### A target mean nearest-neighbour distance among crystals that contain cobalt

The target is a mean nearest-neighbour distance of 2.3023 Å, with a tolerance of 0.0100 Å. There are 16 crystals that contain cobalt to choose from. Each mean nearest-neighbour distance comes from an r2SCAN calculation in VASP. The mean atomic mass is already known for each candidate. It is listed below.

| candidate | structure | mean atomic mass (u) |
|---|---|---|
| CoNi3Si2 | Pmc2_1 | 49 |
| TaCo3Ru3W | P4mm | 106 |
| Zr4Co7Ge6 | Im-3m | 71 |
| CoNiPdPt | P2/m | 105 |
| NbCoCu | Imma | 72 |
| LaCo2C2 | I4/mmm | 56 |
| TiCoGe | P-62m | 60 |
| Al6CoPtRu4 | P4/mmm | 68 |
| CaCo2S4 | spinel | 41 |
| Co2NiPt5Si8 | Cm | 86 |
| Co4PtGe | P-6m2 | 84 |
| CoNi2RhRu | Cm | 76 |
| Co2Ni2RuSi10 | R3m | 41 |
| Nb2CoNi2Si4 | P3m1 | 53 |
| Al2CoAg | Heusler | 55 |
| CrAl2FeCo4 | R-3m | 50 |

For crystals that contain cobalt, earlier data link mean atomic mass and mean nearest-neighbour distance. A higher mean atomic mass mostly comes with a larger mean nearest-neighbour distance. The search follows this link.

For Co4PtGe, the first candidate, the mean nearest-neighbour distance is 2.4245 Å. This is too high. So a crystal with a lower mean atomic mass is next: Al6CoPtRu4, with 68 u. It gives 2.5491 Å. This goes against the rule of thumb. Al6CoPtRu4 moved the result away from the target. Factors other than the mean atomic mass play a part. Since the value is too high, a candidate with a lower mean atomic mass is chosen. Co2Ni2RuSi10 (41 u) gives 2.3018 Å. The result is within the tolerance of the target. This crystal is the answer, found after three runs.